The aim is to find the biaxial strain in the (0001) plane at which TiB2 (P6/mmm) has a Drude plasma energy of 3.388 eV, within 0.030 eV. The runs use PBEsol in the unnamed code. Runs can be made at -1, 0, +1 and +2 % only.

The search starts at 0 %. This gives 3.585 eV. The value is too high. With only one run, the direction is unclear. A run at +2 % gives 3.207 eV.

By a linear estimate, the target lies at about +1.0 %. The run is made at +1 %, the nearest possible setting. It yields 3.389 eV. The target is reached at +1 %, with 3.389 eV.